Among 12 crystals that contain tin, a crystal with a minimum direct gap of 2.080 eV within 0.070 eV is sought. The candidates are calculated one after another with r2SCAN+rVV10 in VASP. The crystal structures had previously been relaxed with PBE+D3(BJ).

The following table gives the mean atomic mass of every candidate, which is known in advance.

| candidate | structure | mean atomic mass (u) |
|---|---|---|
| ZnSnTe2 | R3m | 110 |
| ZnCdSn2O4 | P4mm | 60 |
| HfSn2Se6 | C2/m | 99 |
| SnPbP2 | R3m | 97 |
| HfSn4S10 | C2/m | 65 |
| PtSnSe2S2 | C2/m | 89 |
| Ca2CdSnCl8 | P4mm | 50 |
| MgSnO2 | P2_1/m | 44 |
| PtSnS4 | P-3m1 | 74 |
| ZrHfSnS6 | P3m1 | 65 |
| ZnSn5O6 | Cm | 63 |
| ZnSnO2 | Imma | 54 |

In earlier results for crystals that contain tin, crystals with a higher mean atomic mass were mostly found to have a smaller minimum direct gap, and this was taken into account in choosing the next candidate. Calculation of PtSnSe2S2 as the first candidate yields 1.089 eV. To raise the result, a crystal with a lower mean atomic mass is selected: ZnCdSn2O4 (60 u). Its calculation yields 0.800 eV. Against the expected trend, ZnCdSn2O4 gives a value further from the target. Evidently the mean atomic mass is not the sole factor, and further candidates are examined. To raise the result, a crystal with a lower mean atomic mass is selected: MgSnO2 (44 u). Its calculation yields 2.534 eV. The last two results, joined by a straight line, indicate a mean atomic mass of approximately 48 u. The candidate closest to this, Ca2CdSnCl8 (50 u), gives 2.841 eV. The result for Ca2CdSnCl8 moved away from the target, contrary to the rule of thumb, so the mean atomic mass alone does not decide the outcome. The search is nevertheless continued. To lower the result, a crystal with a higher mean atomic mass is selected: ZnSnO2 (54 u). Its calculation yields 2.048 eV. This crystal is therefore the one that was sought, and the search was concluded after five runs.